**Setting the density of Mo4TeSe7 (Cm) by variation of strain along [001] under uniaxial stress**

For Mo4TeSe7 (Cm), the strain along [001] under uniaxial stress is varied until the density comes to 7.15 g/cm³ within 0.01 g/cm³. Method: PET-OMat-S+D3(BJ), program: UPET 0.3.1. The available settings are limited to -1, 0, +1 and +2 %.

At 0 %, 7.22 g/cm³ is obtained. Because stretching a crystal usually lowers its density, and the value obtained so far is too high, the search was moved to +1 %. This run gave 7.19 g/cm³.

The last two runs, joined by a straight line, put the target near +2.3 %. At +2 %, the nearest available setting, 7.15 g/cm³ is obtained. The result lies within the tolerance of the target, so the search was ended after three runs.